The question is at which biaxial strain in the (001) plane the mean nearest-neighbour distance of GdGa8Ru4 (I4/mmm) reaches 2.6350 Å, within 0.0030 Å. I answered it with PET-OMat-S calculations in UPET. At the moment the only settings I can compute are -1.5, 0, +1.5 and +3 %.

I started at 0 %. That gives 2.6546 Å.

The current value is too high. The relevant fact here is that stretching a crystal usually moves its atoms apart. Following it, the next setting is −1.5 %. That run gives 2.6354 Å.

That is within the tolerance, so the search stops here.